The question is which of 8 crystals that contain nickel has a minimum direct gap within 0.07 eV of 3.25 eV. Calculations with HSE06 in VASP are made for one candidate after another. The formation energy of each candidate is known from earlier calculations. The following table lists these values.

```
candidate      structure  formation energy (eV/atom)
BaNiO2              Cmcm                      -2.076
BaNiF6              R-3m                      -2.602
TiNiGe      half-Heusler                      -0.765
NiPbO2              Cmcm                      -1.038
MgNiO3               R-3                      -1.575
Cs2NiBrCl5          I4mm                      -1.245
CaNiO2              Cmcm                      -2.086
Y2ZnNiO6             R-3                      -2.384
```

Earlier results for crystals that contain nickel point to a relation between formation energy and minimum direct gap. A higher formation energy mostly comes with a smaller minimum direct gap. The search is guided by this relation. The first candidate, Cs2NiBrCl5, gives 1.85 eV. A result that is too low calls for a lower formation energy. The candidate Y2ZnNiO6 has -2.384 eV/atom. It yields 3.01 eV. Being below the target, this calls for a candidate with a lower formation energy. BaNiF6, at -2.602 eV/atom, gives 4.03 eV. The search ended after three runs without a match. The results so far and the rule that guided the search place the wanted crystal at a formation energy between -2.602 eV/atom and -2.384 eV/atom. None of the untried candidates has a formation energy in that interval. The closest result was that of Y2ZnNiO6, at 3.01 eV.